Finding the crystal among crystals of space group C2/m that contain sulfur with the wanted minimum direct gap

The aim here is to find, among 14 crystals of space group C2/m that contain sulfur, one with a minimum direct gap of 0.9 eV to within 0.1 eV. Each candidate gets its own HSE06 calculation in VASP, one after the other. Before these calculations, we relaxed all structures with PBE.

For guidance we have the mean atomic mass of all candidates, as follows:

| candidate | mean atomic mass (u) |
|---|---|
| Sn2Pb3S5 | 101.9 |
| ScTaPb2S6 | 83.3 |
| Zr2HfTiS8 | 55.4 |
| NaPS3 | 30.0 |
| TaPb2BiS6 | 99.7 |
| NaLi2Bi3S6 | 71.3 |
| Na2LaLuS4 | 61.0 |
| HfZnTl2S4 | 97.6 |
| TiZnTl2S4 | 81.3 |
| Pb3SeS2 | 127.4 |
| HfPt2SnS8 | 78.7 |
| KPS3 | 33.3 |
| Sb2Te2S | 106.2 |
| LiPS3 | 26.8 |

Among crystals of space group C2/m that contain sulfur, a higher mean atomic mass has mostly gone with a smaller minimum direct gap in earlier results, so that is our guide here.

We began with LiPS3, whose minimum direct gap comes out at 3.2 eV. That is too high, so we moved to a crystal with a higher mean atomic mass: HfZnTl2S4, at 97.6 u. It gives 2.1 eV. Too high. Going to a higher mean atomic mass, we tried Pb3SeS2 (127.4 u) and got 0.9 eV. This crystal meets the target of 0.9 eV, which completes the search.